Target: volume per atom of 10.35 Å³ (tolerance 0.60 Å³). Candidates: 10 crystals that contain cobalt. Method: rev-vdW-DF2, VASP, one candidate per run. Mean atomic mass is already known for each candidate:

| candidate | mean atomic mass (u) |
|---|---|
| Co2SeS (P3m1) | 57 |
| CoIrAs2O6 (P4mm) | 50 |
| FeCo3 (Cu3Au type) | 58 |
| FeCoPBr (Pmm2) | 56 |
| CoSnCl6 (R3) | 49 |
| CoAuSn4 (C2/m) | 122 |
| CoN2 (CdI2 type) | 29 |
| CoI2 (R-3m) | 104 |
| AlCo3C (Pm-3m) | 43 |
| CoTe2 (Pa-3) | 105 |

Earlier results for crystals that contain cobalt show that those with a higher mean atomic mass mostly have a larger volume per atom. This guides the choice of candidates.

For CoTe2, the first candidate, the calculation gives 20.66 Å³. Since the value is above the target, FeCoPBr is chosen for its lower mean atomic mass (56 u). Result: 17.21 Å³. This is too high, so a crystal with a lower mean atomic mass is next: CoN2, with 29 u. It gives 8.45 Å³. A straight line through the last two results puts the target at a mean atomic mass of about 35 u. Of the candidates left, AlCo3C comes nearest, at 43 u, and it gives 10.15 Å³. This is the crystal being searched for, and the search ends.